We searched for the pressure at which the band gap of CdTe (wurtzite) equals 1.515 eV to within 0.020 eV. All runs used r2SCAN as implemented in GPAW 26.7.0. The calculations are limited to 0, 1.5, 3, 4.5 and 6 GPa.

At 3 GPa, the first calculation gave 1.433 eV. Since one run alone gives no direction and the value was too low, a second run followed at 4.5 GPa. It yielded 1.519 eV. This meets the tolerance. In total, the search required two runs. Between the runs, the value of 1.515 eV would be reached at roughly 4.43 GPa.